The aim here is to find the biaxial strain in the (001) plane at which SnO2 (rutile) attains a volume per atom of 12.070 Å³, to within 0.040 Å³. The answer comes from calculations with PET-MAD-S 1.6, run in UPET 0.3.1. Within this study, a crystal can be computed at -1.5, 0, +1.5 and +3 % only.

The first run, at -1.5 %, gives 11.851 Å³.

It is well established that stretching a crystal usually gives it more volume. As the current result was too low, the setting 0 % was the sensible next choice, and it returned 12.083 Å³.

The result falls within the tolerance, which concludes the search.